Pressure as a control on the volume per atom of TaNbV2Si4 (Pmmm)

Which pressure gives TaNbV2Si4 (Pmmm) a volume per atom of 13.774 Å³, within 0.040 Å³, is the question here, and calculations with PBEsol in VASP settle it. We restrict the runs to 0, 4, 8 and 12 GPa, and no intermediate settings are computed.

Starting at 0 GPa, we find 14.083 Å³. The search now has a value that is too high. Because pressure lowers the volume per atom, it turns to 8 GPa, and this run produces 13.507 Å³.

From the last two runs, a linear estimate gives about 4.3 GPa. The nearest setting we can use is 4 GPa, which yields 13.780 Å³. With this result inside the tolerance, the search concludes.

The table below lists every run described above, in the order in which it was made.

```
pressure (GPa)  volume per atom (Å³)
0                             14.083
8                             13.507
4                             13.780
```